For LaScAl2O6 (P4/mmm), we searched for the pressure at which the minimum direct gap equals 2.53 eV to within 0.01 eV, using revPBE as implemented in GPAW 26.7.0. The crystal structures used here had been relaxed beforehand with PBE. Runs could be performed only at 0, 5, 10 and 15 GPa.

At 0 GPa, the first calculation yields 2.49 eV.

Because the first run was made at an extreme setting and its value came out too low, the search can move in one direction only. With 5 GPa, the result is 2.53 eV. This is within the tolerance of the target, and the search ends here.